The question is which thickness of a film with (010) faces brings the work function of HfTiN (Cmmm) to 3.615 eV, within 0.003 eV. Calculations with PBEsol in VASP 6.6.1 answer it. The set of possible settings is limited to 3.7, 7.5, 11.2 and 14.9 Å.

Run one is at 14.9 Å. It gives 3.609 eV.

The first setting lay at the edge of the range. The resulting value was too low. The search could only continue in one direction. It continued with 11.2 Å. The value there is 3.616 eV. This run, at 11.2 Å, hits the target with 3.616 eV.